Finding a crystal with a chosen maximum zone-centre phonon frequency without LO shift among crystals of space group P2/m that contain selenium

Out of 12 crystals of space group P2/m that contain selenium, the goal is one with a maximum zone-centre phonon frequency without LO shift of 174.01 cm⁻¹, within 6.00 cm⁻¹. Candidates are calculated one after another with PBE+D3(BJ) in VASP. The mean nearest-neighbour distance of every candidate is available from previous calculations, listed below.

```
candidate  mean nearest-neighbour distance (Å)
Sb4Te5Se                                 3.003
ZrPtSe4                                  2.583
HfPtSe2S2                                2.488
SnSeS                                    2.638
HfSeS                                    2.580
NbPtSe2S2                                2.473
HfTeSe                                   2.735
GeSeS                                    2.474
ZrSnSe4                                  2.698
HfPtSe4                                  2.574
ZrPtSe2S2                                2.496
SiSnSe2S2                                2.430
```

A rule of thumb from earlier work on crystals of space group P2/m that contain selenium: where the mean nearest-neighbour distance is larger, the maximum zone-centre phonon frequency without LO shift is mostly lower. This guides the choice here.

1. For HfPtSe4, the first one tried, the maximum zone-centre phonon frequency without LO shift is 223.89 cm⁻¹.
2. Too high. A larger mean nearest-neighbour distance should help, so ZrSnSe4 is next, with a mean nearest-neighbour distance of 2.698 Å, and it gives 243.71 cm⁻¹.
3. Contrary to the rule of thumb, ZrSnSe4 ends up further from the target, so other things besides the mean nearest-neighbour distance matter. To bring the value down, the next candidate needs a larger mean nearest-neighbour distance. That is HfTeSe, with 2.735 Å, which gives 204.27 cm⁻¹.
4. We are above the target, so I chose Sb4Te5Se, which has a larger mean nearest-neighbour distance (3.003 Å). The calculation gives 174.41 cm⁻¹.

So this crystal is the one, found after four runs.